# Finding a target volume per atom among crystals that contain aluminium

We are looking among 16 crystals that contain aluminium for one with a volume per atom of 19.439 Å³, give or take 0.600 Å³. Candidates are calculated one by one with PBE in VASP.

We already have the mean atomic mass for all candidates, as shown in the table.

```
candidate      structure  mean atomic mass (u)
Al2GaInN4           P4mm                  36.8
TiAl4               R-3m                  31.2
Ta2AlCu             Pmmm                 113.1
Al3Ag2              C2/m                  59.3
TaAl             WC type                 104.0
AlIn2As2P           P3m1                  72.9
TaAl5               R-3c                  52.6
AlIn2SbN2           Imm2                  67.7
Al2Ga3In5As10         Pm                  79.3
Al6CoNi2           P-3m1                  37.6
AlSbAsN             P3m1                  59.4
ZrAl4Ga4Co4       I4/mmm                  54.9
Al2BiAs              R3m                  84.5
AlIn7P8            P-42m                  67.4
Sc2AlInO6             R3                  32.8
AlGa3Sb2N2          Pmm2                  63.5
```

Earlier work on crystals that contain aluminium gives a useful rule of thumb: higher mean atomic mass, mostly larger volume per atom. That is what steers the next pick. Starting with AlIn7P8, we get a volume per atom of 25.634 Å³. Above target, so on to Al6CoNi2, where the mean atomic mass is lower (37.6 u). It gives 15.237 Å³. Linear estimate from the last two results: a mean atomic mass of about 49.6 u. Among the candidates left, TaAl5 is closest (52.6 u) and gives 16.340 Å³. We fell short, so the next pick has a higher mean atomic mass. That is AlGa3Sb2N2, with 63.5 u, giving 19.214 Å³. This is the crystal we were looking for, so the search stops after four runs.